**A target electron affinity among films with (110) faces**

Question: which of 15 films with (110) faces has an electron affinity of 4.69 eV, within 0.10 eV? The electron affinity is calculated with r2SCAN in GPAW 26.7.0, one candidate at a time.

From earlier calculations, the candidates have the following mean nearest-neighbour distances:

```
candidate     crystal structure    film  mean nearest-neighbour distance (Å)
Ga2GeS(110)               I-42d  15.8 Å                               2.4101
LiMgAs(110)        half-Heusler   6.6 Å                               2.6119
AlP(110)            zinc blende  17.4 Å                               2.3526
SrTe(110)             rock salt  11.9 Å                               3.2848
LiGaSe2(110)              I-42d   6.2 Å                               2.3823
SrCaTe2(110)             P4/mmm   9.7 Å                               3.2206
SnSe(110)             rock salt  12.6 Å                               2.7734
CaSe(110)             rock salt  10.4 Å                               2.9010
HgSe(110)           zinc blende   6.5 Å                               2.6309
SrS(110)              rock salt  12.7 Å                               2.9354
BeSiAs2(110)              I-42d  11.3 Å                               2.2653
GaAs(110)           zinc blende  10.2 Å                               2.4426
TiRhAs(110)        half-Heusler   8.2 Å                               2.4656
TlCuSe2(110)              I-42d   8.3 Å                               2.4282
ZnO(110)            zinc blende   9.7 Å                               1.9189
```

Earlier results for films with (110) faces show that a larger mean nearest-neighbour distance mostly goes with a smaller electron affinity, which guides the choice.

1. The first candidate, TiRhAs(110), gives 3.97 eV.
2. To go up, the next choice is BeSiAs2(110), whose mean nearest-neighbour distance of 2.2653 Å is smaller. It gives 4.74 eV.

With this result the search has found its crystal, after two runs.